Which of 11 crystals that contain gallium has a maximum zone-centre phonon frequency without LO shift of 703.4 cm⁻¹, within 20.0 cm⁻¹? We answer this by calculating the maximum zone-centre phonon frequency without LO shift of one candidate after another with SevenNet-0 in SevenNet.

The following table lists the volume per atom of the candidates, taken from earlier calculations.

| candidate | volume per atom (Å³) |
|---|---|
| GaP (zinc blende) | 20.88 |
| ZnGaAgSe3 (Cm) | 25.16 |
| GaSbO4 (P3_121) | 16.14 |
| SrHfGa2O6 (R32) | 11.45 |
| AlGa3In2Sb6 (P3m1) | 32.17 |
| AlGaCu2O4 (Pnnm) | 10.79 |
| YAl4GaN6 (P3m1) | 12.01 |
| GaAuO3 (C2/c) | 12.65 |
| AlGa3InN5 (Imm2) | 12.28 |
| GaAuTeSe (R3m) | 28.73 |
| GaIn3N4 (P3m1) | 14.99 |

Earlier results for crystals that contain gallium link a larger volume per atom to a lower maximum zone-centre phonon frequency without LO shift in most cases, and the candidates are chosen accordingly.

1. We start with GaIn3N4, which gives 580.7 cm⁻¹.
2. Since the result falls short of the target, the next candidate has a smaller volume per atom. This is AlGaCu2O4 (10.79 Å³), which gives 750.0 cm⁻¹.
3. Drawing a straight line through the last two points gives a volume per atom of about 11.95 Å³ for the target. YAl4GaN6, with 12.01 Å³, is the nearest of those left and gives 769.0 cm⁻¹.
4. Against the rule of thumb, YAl4GaN6 leads away from the target, indicating that the volume per atom alone does not decide the result. We continue the search. Being above the target, the result calls for a larger volume per atom. The next candidate, GaAuO3 at 12.65 Å³, gives 593.0 cm⁻¹.
5. Being below the target, the result calls for a smaller volume per atom. The next candidate, AlGa3InN5 at 12.28 Å³, gives 698.5 cm⁻¹.

This crystal meets the target, and no further candidates are examined.